The goal is to find the biaxial strain in the (0001) plane at which the band gap of Na2BiSbO6 (R3) comes to 3.1 eV, give or take 0.1 eV. The tool for this is HSE06@PBE, run in GPAW 26.7.0. The atomic positions and cells come from an earlier relaxation with PBE. Runs were possible at a fixed set of values, namely -1, 0, +1 and +2 %.

The first run, at +1 %, gives 2.7 eV.

The value is too low. One run cannot tell us the direction, so we try +2 % next. The result is 2.6 eV.

That step moved away from the target. The next run goes to the other side, at −1 %. The result is 3.1 eV.

This meets the target closely enough, and the search ends.